At which biaxial strain in the (0001) plane does the volume per atom of WMoSe4 (P-6m2) come to 20.49 Å³, within 0.05 Å³? Runs with r2SCAN+D3(BJ) in VASP were made to find out. Only the settings -1, 0, +1 and +2 % were available for the runs.

The first run, at +2 %, gave 21.17 Å³. The result up to this point was too high, and stretching a crystal usually gives it more volume. The search therefore went on with 0 %, which gave 20.50 Å³. The value lay within the tolerance, which ended the search.